Which of 14 crystals that contain indium has an effective electron mass of 0.35 mₑ, within 0.03 mₑ? Candidates were calculated one after another with PBEsol in VASP.

Values of the band gap from earlier calculations are available for all candidates and are collected in the table below.

```
candidate           band gap (eV)
Na3InCo2O6 (C2/m)           0.873
In2CdF4 (I4/mmm)            2.331
Al2InSb3 (I-4m2)            0.768
Cs2LiInCl6 (Fm-3m)          2.868
Ca2YInSe5 (Cmc2_1)          1.316
AlIn4As2P3 (R3m)            0.348
LiIn2CuTe4 (I-4)            0.644
Al5In2SbAsP5 (Cm)           0.792
Y2InCu3O6 (C2/m)            1.875
Al2In2BN5 (I-4m2)           1.025
Y2Sc3InN6 (P3m1)            0.359
InSnPS6 (R3)                0.691
AlIn2P3 (I-4m2)             1.267
Al7InSb2As2P4 (Cm)          0.604
```

Among crystals that contain indium, a larger band gap has mostly gone with a larger effective electron mass in earlier results. The search was guided by this relation.

With Y2Sc3InN6 as the first candidate, the effective electron mass is 0.31 mₑ. Next, LiIn2CuTe4 was chosen for its larger band gap of 0.644 eV, since the previous value was too low. It yields 0.08 mₑ. This step, to LiIn2CuTe4, went against the rule of thumb, indicating that the band gap alone does not decide. The search was continued. With the value below the target, we turned to Na3InCo2O6, whose band gap is larger at 0.873 eV, giving 1.97 mₑ. From the last two results, a straight line meets the target at a band gap of roughly 0.677 eV. Among those left, InSnPS6 is nearest with 0.691 eV, and its result is 0.18 mₑ. Assuming a linear relation between the last two points, the target corresponds to a band gap of roughly 0.708 eV. Among the candidates left, Al2InSb3 is closest at 0.768 eV, and it yields 0.05 mₑ. The result for Al2InSb3 moved away from the target, contrary to the rule of thumb, so the band gap is evidently not the only factor. The search continues. Being too low, the value calls for a larger band gap. For Al5In2SbAsP5, with 0.792 eV, the result is 0.34 mₑ. This value for Al5In2SbAsP5, 0.34 mₑ, meets the target, completing the search.